### Locating a prescribed minimum direct gap within a set of crystals that contain tantalum

Among 11 crystals that contain tantalum, the aim is to find one with a minimum direct gap of 3.35 eV, within 0.10 eV. The minimum direct gap is calculated with PBE in Quantum ESPRESSO, one candidate at a time. Previous calculations have determined the volume per atom of all candidates. The table gives these results.

<table>
<tr><th>candidate</th><th>volume per atom (Å³)</th></tr>
<tr><td>Ba2ScTaO6 (Pmm2)</td><td>14.4</td></tr>
<tr><td>YTaO4 (Cmmm)</td><td>13.5</td></tr>
<tr><td>Li2TaSbO6 (P4/m)</td><td>11.6</td></tr>
<tr><td>TaGaSn2O6 (P4/mmm)</td><td>12.7</td></tr>
<tr><td>TaNO (C2/m)</td><td>13.7</td></tr>
<tr><td>SrLi2Ta2O7 (I4/mmm)</td><td>12.2</td></tr>
<tr><td>TaAlO4 (Pc)</td><td>10.0</td></tr>
<tr><td>Ba2ScTaS6 (R-3)</td><td>24.1</td></tr>
<tr><td>Sr2TaAlO6 (P4/mmm)</td><td>12.4</td></tr>
<tr><td>TaAlO4 (C2/m)</td><td>12.0</td></tr>
<tr><td>NaLiTa2Se6 (R3)</td><td>23.7</td></tr>
</table>

Earlier work on crystals that contain tantalum links the volume per atom to the minimum direct gap inversely. Where the volume per atom is larger, the minimum direct gap mostly falls. This guides the selection.

1. For the first candidate, NaLiTa2Se6, the minimum direct gap is 0.70 eV.
2. The value falls short of the target, so the search moves to a smaller volume per atom. The next candidate, SrLi2Ta2O7, has 12.2 Å³. It yields 2.67 eV.
3. Too low a value calls for a smaller volume per atom. The candidate Li2TaSbO6, with 11.6 Å³, is calculated next and gives 2.49 eV.
4. For Li2TaSbO6, the value moved the wrong way. The volume per atom alone does not determine the result. Further candidates are examined. Since the result is too low, a candidate with a smaller volume per atom is chosen. TaAlO4 (Pc) has a volume per atom of 10.0 Å³ and gives 3.34 eV.

It meets the target of 3.35 eV within the tolerance. The search ends after four runs.